The question here is at which biaxial strain in its plane the electron affinity of WMoS4 (single layer) reaches 4.03 eV, to within 0.02 eV. We answer it with r2SCAN calculations in GPAW. Before these calculations, the structures had been relaxed with another method, PBE. Only a fixed set of settings is available for the runs, namely -1.5, -0.75, 0, +0.75 and +1.5 %.

Our first calculation is at 0 %. The result is 4.24 eV. That is higher than we want. One run alone does not show which way the setting should change, so a second run follows at -0.75 %, giving 4.13 eV. From a linear estimate based on the last two runs, about -1.43 % should reach the target. The closest setting available is -1.5 %, giving 4.04 eV. This meets the target within the tolerance, and the search stops here. All together, three runs were made.